A sequence of runs with PBEsol in SIESTA 5.4.2 is carried out to identify the biaxial strain in the (111) plane at which the density of LaAlO3 (cubic perovskite) equals 6.13 g/cm³ within 0.02 g/cm³. The settings considered here are restricted to 0, +1.5, +3 and +4.5 %.

The search is begun at 0 %, where 6.57 g/cm³ is found. It is known that stretching a crystal usually lowers its density. With the current value too high, the calculation was therefore repeated at +1.5 %, which yielded 6.42 g/cm³.

A linear estimate from the last two runs places the target near +4.4 %. The closest setting available is +4.5 %, and it yields 6.13 g/cm³. The result is therefore sufficiently close to the target of 6.13 g/cm³, and no further runs were needed.